## A target elastic constant C13 among crystals of three elements

I wanted to find which of 10 crystals of three elements has an elastic constant C13 of 109.5 GPa, within 4.0 GPa, calculating the elastic constant C13 for one candidate at a time with MACE-MPA-0 in MACE.

I start from the volume per atom of the candidates, which earlier calculations have already determined. The values are listed below.

| candidate | structure | volume per atom (Å³) |
|---|---|---|
| VCoCu | I4mm | 11.986 |
| MgTiPd2 | P4/mmm | 16.283 |
| Y6MoO12 | R-3 | 13.952 |
| MgPbSe2 | R-3m | 25.467 |
| NiAgSn | I4/mmm | 17.871 |
| ScBS3 | I-4m2 | 17.643 |
| Co3MoGe4 | R3 | 13.339 |
| MnCoNi | P3m1 | 11.420 |
| ZrGeO4 | R-3m | 10.407 |
| AlGaBi2 | P3m1 | 33.015 |

To choose among the candidates, I rely on earlier results for crystals of three elements, which show that those with a larger volume per atom mostly have a lower elastic constant C13.

Starting candidate: ScBS3, result 35.0 GPa. Since the value falls short of the target, I took ZrGeO4, whose volume per atom is smaller at 10.407 Å³. The result was 181.2 GPa. A straight line through the last two results puts the target at a volume per atom of about 13.956 Å³. Of the remaining candidates, Y6MoO12 comes nearest (13.952 Å³), and it gave 86.9 GPa. From a straight line through the last two results, the target lies at a volume per atom of about 13.102 Å³. The run for Co3MoGe4, the nearest remaining candidate at 13.339 Å³, gave 104.4 GPa. The result is below the target. Next came VCoCu, with a smaller volume per atom of 11.986 Å³, which gave 127.9 GPa. After five runs, I am ending the search without a match. Based on the results so far and the rule guiding the search, the crystal I am looking for should have a volume per atom between 11.986 Å³ and 13.339 Å³, but none of the untried candidates falls in that range. The closest result was that of Co3MoGe4, with 104.4 GPa.